Exercise: find the biaxial strain in the (0001) plane for which the strain normal to the plane of InAgAsCl (P3m1) equals 2.0 % to within 0.2 %. We use r2SCAN+rVV10, as implemented in VASP. The allowed settings are -2, -1, +1 and +2 %, and no others.

Step 1: run at +2 %. The value is −1.9 %.

The value so far is too low. We know that a crystal that is stretched in a plane usually gets thinner across it. This tells us which side to search. The next setting is −1 %, and it gives 0.9 %.

From the last two points, a straight line predicts the target at roughly −2.2 %. We choose −2 %, which is closest. The result is 1.9 %.

The result agrees with the target 2.0 % within the tolerance. We stop after three runs.